This search concerns SeSI4 (Cmmm): which pressure brings its band gap to 0.675 eV, within 0.020 eV? Each run is a calculation with TPSS in VASP 6.6.1. The structures used were those relaxed previously with rev-vdW-DF2, a separate method. Only the settings 0, 0.5, 1 and 2 GPa are available for runs.

The first run, at 0 GPa, gives 0.807 eV. The first value, obtained at the extreme setting, exceeds the target. Only one side is left open, and the next run, with 1 GPa, gives 0.640 eV.

Since the results at 0 GPa and 1 GPa bracket the target, 0.5 GPa is taken next. The result is 0.726 eV. Neither 0.5 GPa nor 1 GPa gives a result within the tolerance, although the target of 0.675 eV lies between them and no setting exists between the two. Of these, 1 GPa is closer, with 0.640 eV. By a straight line between the two results, the target would be reached at about 0.80 GPa.